## Which of the crystals of space group P-4m2 that contain sulfur has the wanted band gap

The task: among 9 crystals of space group P-4m2 that contain sulfur, find one with a band gap of 0.57 eV, within 0.10 eV. Each candidate is calculated in turn with LDA in Quantum ESPRESSO. All structures come from an earlier relaxation with PBEsol.

Known beforehand is the mean atomic mass of each candidate:

```
candidate  mean atomic mass (u)
Zn2SeS                    60.45
MgHgS2                    72.25
Cd2SeS                    83.96
CdZnS2                    60.48
Pb2SeS                   131.36
Na2MgS2                   26.88
ZrSO                      46.43
Hg2SeS                   128.05
Mg2SeS                    39.91
```

For crystals of space group P-4m2 that contain sulfur, earlier results help. When the mean atomic mass is higher, the band gap is mostly smaller. The choice follows this trend. Candidate one is Hg2SeS. Its calculated band gap is 0.00 eV. This falls short. A lower mean atomic mass should help, so Cd2SeS is tried. Its mean atomic mass is 83.96 u, its result 0.51 eV. This is within the tolerance. It is the crystal we were looking for.